Which of 10 crystals that contain ruthenium has an elastic constant C12 of 184.79 GPa, within 4.00 GPa? The elastic constant C12 is calculated for one candidate at a time. The calculations use MACE-MPA-0 in MACE.

The table below shows the formation energy for each candidate. These values come from earlier calculations.

```
candidate     structure  formation energy (eV/atom)
NiPtRu2            P4mm                       0.030
Sr3Ti2RuO9        P-3m1                      -2.841
Fe2NiRu          P4/mmm                       0.117
V7Ru             I4/mmm                      -0.176
ErNiRuSi2         I-4m2                      -0.870
Al3CoNiRu          P4mm                      -0.646
Ni2Ru5Si2Ge2       P3m1                      -0.235
CaRu2PbO6        P4/mmm                      -1.420
BaSrRuO4           I4mm                      -2.169
Mn3FeRu12         Im-3m                       0.106
```

Among crystals that contain ruthenium, a higher formation energy mostly goes with a higher elastic constant C12. Earlier results show this. We use it to pick the next candidate.

The first calculation is for BaSrRuO4. It gives an elastic constant C12 of 78.62 GPa. The result is below the target. A crystal with a higher formation energy is needed. NiPtRu2 has a formation energy of 0.030 eV/atom, and it gives 107.57 GPa. That is too low. So the next crystal should have a higher formation energy. The choice is Fe2NiRu, with a formation energy of 0.117 eV/atom. It gives 202.13 GPa. The value is too high. The next crystal, Mn3FeRu12, has a lower formation energy: 0.106 eV/atom. It gives 182.67 GPa. The search ends here. This crystal is the one sought.